# Finding the biaxial strain in the (0001) plane at which GaBO3 (R-3c) reaches a given band gap

We seek the biaxial strain in the (0001) plane at which GaBO3 (R-3c) has a band gap of 3.389 eV, to within 0.050 eV. The band gap is calculated with LDA using GPAW. All structures had been relaxed with PBE before these calculations were made. Consider only -3, -1.5, 0, +1.5 and +3 %, since runs at any other setting are not possible here.

The first run, at +3 %, gives 3.047 eV.

The first value is too low, and it was obtained at an end of the range. Only one direction is left. Setting 0 % gives 3.636 eV.

Drawing a straight line through the last two results puts the target near +1.3 %. The closest setting available is +1.5 %. It gives 3.359 eV.

Since this agrees with the target 3.389 eV within the tolerance, the search stops here.